Searching films that contain palladium for a target net spin moment per atom

Using PBEsol in FLEUR, I calculate the net spin moment per atom of 13 films that contain palladium one at a time until one gives 0.476 μB within 0.070 μB.

Earlier calculations provide the density of states near the Fermi level for each candidate, as follows.

```
candidate     crystal structure                     film  DOS within 0.2 eV of the Fermi level (states/eV per atom)
Fe3Pd(111)           Cu3Au type                    6.4 Å                                                        1.3
Fe6PdPt(111)                  –   8 Å, Pd at the surface                                                        1.2
CoNiPd2(110)               Pmmm                    8.5 Å                                                        1.4
Ni3Pd2(001)                   –   9 Å, Pd at the surface                                                        1.5
Co2Pd(0001)                   –  12 Å, Pd at the surface                                                        0.9
GdPd3(111)           Cu3Au type                    4.7 Å                                                        0.5
VPd3(100)                I4/mmm                    7.6 Å                                                        1.0
NiPd(110)                P4/mmm                    9.4 Å                                                        1.6
Ni2Pd(100)                 Immm                    6.5 Å                                                        1.8
Co2Pd3(111)                   –  11 Å, Co at the surface                                                        1.2
Ni4Pd(100)                 C2/m                   10.8 Å                                                        1.7
Mn2PdPt(110)               Pmmm                    8.9 Å                                                        0.5
Co2PdPt(001)                  –   9 Å, Pd at the surface                                                        1.3
```

For films that contain palladium, a higher density of states near the Fermi level has mostly gone with a smaller net spin moment per atom in earlier results, and this guided my choice. My first calculation is for Co2Pd3(111) and gives 0.993 μB. To bring the value down, I pick Ni3Pd2(001), with a higher density of states near the Fermi level (1.5 states/eV per atom), and get 0.468 μB. It matches the target of 0.476 μB, so the search ends with this crystal.